Crystals of space group P-6m2 and their volumes per atom: finding a match

The question is which of 12 crystals of space group P-6m2 has a volume per atom of 31.2 Å³, within 0.8 Å³. We calculate the volume per atom with PBEsol in VASP, one candidate at a time.

What we already know for every candidate is the mean atomic mass, listed here.

```json
[
  {"candidate": "Cr2WN3", "mean atomic mass (u)": 55.0},
  {"candidate": "W2MoN3", "mean atomic mass (u)": 84.3},
  {"candidate": "TbInAs", "mean atomic mass (u)": 116.2},
  {"candidate": "ScAl2P3", "mean atomic mass (u)": 32.0},
  {"candidate": "La2Zn6SiPb3", "mean atomic mass (u)": 110.0},
  {"candidate": "AlCo3", "mean atomic mass (u)": 50.9},
  {"candidate": "NaMg14Nb", "mean atomic mass (u)": 28.5},
  {"candidate": "Cr3Te2Se", "mean atomic mass (u)": 81.7},
  {"candidate": "Cd3BiAs2P", "mean atomic mass (u)": 103.9},
  {"candidate": "Ni2SbAs", "mean atomic mass (u)": 78.5},
  {"candidate": "TaPbSe2", "mean atomic mass (u)": 136.5},
  {"candidate": "Ba2Ag2BiSb", "mean atomic mass (u)": 136.9}
]
```

We can lean on what is known for crystals of space group P-6m2. There, those with a higher mean atomic mass have mostly shown a larger volume per atom, and this guides the choice. First we calculate Cr3Te2Se. The result is 20.9 Å³. The result is below the target, so we pick a crystal with a higher mean atomic mass, namely TaPbSe2 at 136.5 u, and get 23.7 Å³. The value is below the target, so we move to Ba2Ag2BiSb, with its higher mean atomic mass of 136.9 u. It gives 31.1 Å³. This is close enough to the target of 31.2 Å³, so the search can stop with this crystal.